The question is which of 10 crystals that contain nickel has a bulk modulus of 229.9 GPa, to within 6.0 GPa. The bulk modulus is calculated for one candidate at a time with vdW-DF-C09 in SIESTA.

The table below gives the mean nearest-neighbour distance of every candidate, taken from earlier calculations.

```
candidate,structure,mean nearest-neighbour distance (Å)
ZnNiBi2,P-3m1,2.658
FeNiPd2,P2/m,2.608
NiH2O2,P-3m1,1.205
NiRuBi2,P-3m1,2.728
FeNi3,Cu3Au type,2.469
NiAuBi2,P-3m1,2.740
NiPdTe4,P2/m,2.616
Ni3Pt,Cu3Au type,2.550
YHfNi4,F-43m,2.581
Ni2CN,P4/mmm,2.013
```

Among crystals that contain nickel, a larger mean nearest-neighbour distance has mostly gone with a lower bulk modulus in earlier results. The search uses this as a guide.

1. We begin with NiPdTe4. Its bulk modulus is calculated as 69.5 GPa.
2. That is too low, so a crystal with a smaller mean nearest-neighbour distance is next: Ni2CN, whose mean nearest-neighbour distance is 2.013 Å. It gives 292.3 GPa.
3. That is too high, so a crystal with a larger mean nearest-neighbour distance is next: FeNi3, whose mean nearest-neighbour distance is 2.469 Å. It gives 222.7 GPa.

Stopping here. The target was 229.9 GPa, and the results together with the guiding rule put the mean nearest-neighbour distance between 2.013 Å and 2.469 Å. No candidate still to be tried falls within that window. The nearest we got was FeNi3's value of 222.7 GPa.